The task: find among 11 films that contain nitrogen one whose ionisation energy is 4.72 eV, within 0.08 eV. I worked through the candidates one at a time with r2SCAN in VASP. All structures were first relaxed with PBEsol, and the calculations start from those. For each candidate, the band gap is known from earlier calculations. Here are the values.

```
candidate        crystal structure                     film  band gap (eV)
InBSbN(11-20)                 P3m1                    7.2 Å          0.231
Sc4AlN5(110)                I4/mmm                    8.8 Å          0.775
MgSiN2(11-20)                 P3m1                    9.3 Å          2.151
Y2AlGaN4(010)                   Cm                    7.0 Å          1.927
Li3AgHN(001)                     –  10 Å, Ag at the surface          1.423
YScIn2N4(11-20)                  –    7 Å, Y at the surface          1.483
Si3N4(0001)                 P6_3/m                    5.8 Å          2.784
AlN(110)                         –   9 Å, Al at the surface          1.423
InAlN2(010)                 Pna2_1                   16.6 Å          1.771
Sc2InN3(10-10)               P-3m1                    8.4 Å          0.371
La2Si3N4O3(100)            P-42_1m                    7.8 Å          2.094
```

For films that contain nitrogen, earlier results show a clear tendency: a larger band gap mostly comes with a higher ionisation energy. I let this guide the choice.

1. I started with Si3N4(0001), which gives 6.43 eV.
2. Since the value is too high, I chose Li3AgHN(001), with a band gap of 1.423 eV, which is smaller. The result is 4.77 eV.

This is the crystal I was looking for, and the search ends after two runs.